Calculations with optB88-vdW in CP2K were performed for one candidate at a time, to identify which of 11 crystals that contain cadmium has an effective electron mass of 0.48 mₑ within 0.01 mₑ.

Earlier calculations give the following values of the minimum direct gap for the candidates.

```json
[
  {"candidate": "Na2Cd3Se4 (P-43m)", "minimum direct gap (eV)": 0.80},
  {"candidate": "CdGe2Br6 (P-3m1)", "minimum direct gap (eV)": 2.23},
  {"candidate": "Ga2CdS4 (spinel)", "minimum direct gap (eV)": 1.18},
  {"candidate": "La2CdS4 (spinel)", "minimum direct gap (eV)": 0.96},
  {"candidate": "AlCd2AgSe4 (I-42m)", "minimum direct gap (eV)": 0.70},
  {"candidate": "CdGe2Cl6 (P-3m1)", "minimum direct gap (eV)": 2.72},
  {"candidate": "CdH2O2 (P-3m1)", "minimum direct gap (eV)": 2.00},
  {"candidate": "CdSe (wurtzite)", "minimum direct gap (eV)": 0.43},
  {"candidate": "Y2CdS4 (spinel)", "minimum direct gap (eV)": 1.11},
  {"candidate": "Al2CdS4 (spinel)", "minimum direct gap (eV)": 2.46},
  {"candidate": "Zn3Cd3Se5S (P3m1)", "minimum direct gap (eV)": 0.58}
]
```

For crystals that contain cadmium, earlier results indicate that the effective electron mass tends to be larger when the minimum direct gap is larger. This was used to select the next candidate. The first candidate is Al2CdS4, with an effective electron mass of 0.17 mₑ. The value lies below the target. CdGe2Cl6, whose minimum direct gap is larger at 2.72 eV, was calculated next and gives 0.48 mₑ. This crystal is the one sought, and the search ends after two runs.